Looking through crystals of space group P3m1 that contain sulfur for the band gap we are after

We have 12 crystals of space group P3m1 that contain sulfur. We want one with a band gap of 1.1 eV, give or take 0.1 eV. Each candidate is calculated separately with PBE in ABINIT.

We start from what earlier calculations give us. That is the formation energy of every candidate, listed below.

```
candidate     formation energy (eV/atom)
BeCdSeS                           -0.584
MgZn2TeS2                         -0.848
CdPbS2                            -0.491
ZnHgS2                            -0.439
Zn3Cd3Se2S4                       -0.686
Mg6Se5S                           -1.282
Hg2SeS                            -0.165
ZnCd3Hg2Se5S                      -0.478
Zn2CdTeS2                         -0.594
Mg2ZnCd3Se5S                      -0.834
ZnS                               -0.819
CuAsS2                            -0.110
```

For crystals of space group P3m1 that contain sulfur, a higher formation energy mostly goes with a smaller band gap. That is what earlier results show. So it guides which candidate we pick.

We start with ZnHgS2. The result is 0.4 eV. We fell short. So we pick Zn3Cd3Se2S4, which has a lower formation energy of -0.686 eV/atom. The result is 1.1 eV. That is close enough to the target. This crystal is the one, and it took two runs to find.